For AlIn2BN4 (I-4), the biaxial strain in the (001) plane is sought that gives a volume per atom of 10.95 Å³, with a tolerance of 0.02 Å³. All runs use PET-MAD-S 1.6 in UPET. Only the settings -2, -1, 0, +1 and +2 % are available for the calculations.

First setting: 0 %. Result: 11.11 Å³. The current result is too high. It is known that stretching a crystal usually gives it more volume, so the search moves to -1 %, where the value is 11.03 Å³. Drawing a straight line through the two latest results puts the target near -2.0 %, so the next run is at -2 %. It gives 10.94 Å³. This meets the target of 10.95 Å³ within the tolerance, and the search stops here.